### Finding the biaxial strain in the (10-10) plane that gives Si (P6_3/mmc) a chosen mean nearest-neighbour distance

We want the mean nearest-neighbour distance of Si (P6_3/mmc) to come to 2.3489 Å, within 0.0008 Å, and ask which biaxial strain in the (10-10) plane achieves this. The answer comes from PBE calculations in Quantum ESPRESSO 7.5. We can carry out runs at -1, -0.5, 0, +0.5 and +1 % and at no other settings.

The search opens with a run at 0 %, which gives 2.3626 Å. So far the value is too high. Physics gives a clear hint here: stretching a crystal usually moves its atoms apart. Following that hint, we move to -1 % and obtain 2.3493 Å. The search is finished, since this value is close enough to 2.3489 Å. It took two runs.